The question addressed here is what biaxial strain in the (10-10) plane gives TiIn3O6 (R3) an in-plane stress of -2.5 GPa, within 0.5 GPa. It is answered by a sequence of MACE-MPA-0 calculations in MACE. Calculations are available only at the following settings: -2.4, -1.2, +1.2 and +2.4 %.

The search begins at +2.4 %, where the result is 4.4 GPa. So far the result is too high. It is known that more stretching needs more tensile stress. The search therefore moves to -1.2 %, which yields -2.5 GPa. This value meets the target of -2.5 GPa within the tolerance, which concludes the search.